Search for the biaxial strain in the (0001) plane at which ZnSnO3 (R32) reaches a given volume per atom

The search looks for the biaxial strain in the (0001) plane that brings the volume per atom of ZnSnO3 (R32) to 11.426 Å³ within 0.030 Å³, using PBEsol calculations in VASP 6.6.1. Only the settings -2, -1, 0, +1 and +2 % are available for runs.

Starting at +2 %, the result is 11.691 Å³.

The current value is too high. Since stretching a crystal usually gives it more volume, the next run uses +1 %, which gives 11.562 Å³.

The last two runs give a linear estimate of about -0.1 %, so the next run is at 0 %, the nearest available setting. It gives 11.436 Å³.

This meets the target 11.426 Å³ within the tolerance. The search ends here, after three runs.